Screening crystals of space group C222 by formation energy

Goal: find which of 11 crystals of space group C222 has a formation energy of −0.6932 eV/atom, within 0.0200 eV/atom. We calculate the formation energy one candidate at a time with PET-MAD-S 1.6 in UPET. We already have the mean atomic mass for all candidates, listed here:

| candidate | mean atomic mass (u) |
|---|---|
| HfNb3Si8 | 56.8 |
| AuPdSn8 | 125.3 |
| Mg2CdHg2Te5 | 120.0 |
| Al8Cu3Ru | 42.3 |
| Zr2HfGeS8 | 57.5 |
| Al3AsP2 | 36.3 |
| Ge2BiSb3Se8 | 96.5 |
| ZrTaW2Si8 | 72.0 |
| Hf2TiWSi8 | 67.8 |
| ZnGa8Pt | 81.8 |
| Ca2AuPd3Si4 | 70.9 |

In earlier results for crystals of space group C222, those with a higher mean atomic mass mostly showed a higher formation energy. So we lean on the mean atomic mass when choosing. Run 1 is ZrTaW2Si8, and the formation energy comes out as −0.3030 eV/atom. Too high, so we chose Al8Cu3Ru, with a lower mean atomic mass of 42.3 u. It gives −0.2382 eV/atom. The result for Al8Cu3Ru goes against the guide, so there is more at play than mean atomic mass. We keep going. Since the value exceeds the target, the next candidate is Al3AsP2, whose mean atomic mass is lower at 36.3 u. Its result is −0.6905 eV/atom. That matches −0.6932 eV/atom within the tolerance, so this is our crystal.